### Finding the right biaxial strain in the (0001) plane for a chosen volume per atom in ZrHfC2 (R-3m)

For ZrHfC2 (R-3m), the aim is a volume per atom of 13.4 Å³, within 0.1 Å³. The question is what biaxial strain in the (0001) plane gets there, and PET-MAD-S 1.6 calculations in UPET answer it. Runs are possible at 0, +1, +2 and +3 %, and at no other settings.

The first run, at 0 %, gives 12.8 Å³. The result so far is too low, and physics points the way: stretching a crystal usually gives it more volume. Moving accordingly to +2 % gives 13.2 Å³. The last two points, joined by a straight line, suggest about +3.0 %. Taking the nearest setting, +3 %, the result is 13.4 Å³. This lands close enough to the target of 13.4 Å³, and the search stops there.